The question is which strain along [110] under uniaxial stress gives Tl2CdSnTe4 (I-42m) a band gap of 0.470 eV, within 0.005 eV. It was answered by calculations with PBE in VASP. Bear in mind that we can only look at -1.5, -0.75, 0, +0.75 and +1.5 %, since those are the settings for which runs can be done here.

The search begins at 0 %, which gives 0.430 eV. The value is below the target. With only one point the direction is not yet known, so we tried -0.75 % next and got 0.401 eV. From the last two runs, a linear estimate places the target at about +1.03 %. At +0.75 %, the closest available setting, the result is 0.459 eV. The direction was right, but the step fell short. The next run, at +1.5 %, gives 0.486 eV. Here the available settings are simply too coarse. The target of 0.470 eV falls between neighbouring settings +0.75 % and +1.5 %, and neither result is within the tolerance. Interpolating in a straight line gives about +1.06 %. The closest actual result is 0.459 eV, for +0.75 %.